Finding a target electronic permittivity among crystals of two elements

My aim was to find a crystal among 8 crystals of two elements with an electronic permittivity of 4.157, allowing a deviation of 0.060. Each candidate was calculated separately with r2SCAN+D4 in the unnamed plane-wave code. The crystal structures used here had already been relaxed with r2SCAN.

The table below lists the minimum direct gap of each candidate, taken from earlier calculations.

| candidate | structure | minimum direct gap (eV) |
|---|---|---|
| Ga2O3 | R-3c | 3.81 |
| CdS | R3m | 1.58 |
| ZnS | R3m | 2.76 |
| Al2O3 | C2/m | 5.88 |
| Lu2O3 | C2/m | 4.39 |
| Ga2Te5 | I4/m | 1.36 |
| Ga2S3 | Cc | 2.33 |
| ZnS | P6_3mc | 2.72 |

Since earlier results for crystals of two elements show that a larger minimum direct gap mostly means a lower electronic permittivity, I used the minimum direct gap to decide where to look next. I began the search with Al2O3 and obtained 3.001. This was too low, so I chose a crystal with a smaller minimum direct gap next: Lu2O3, whose minimum direct gap is 4.39 eV. It gave 4.155. This crystal is the one I was looking for, so the search ended there.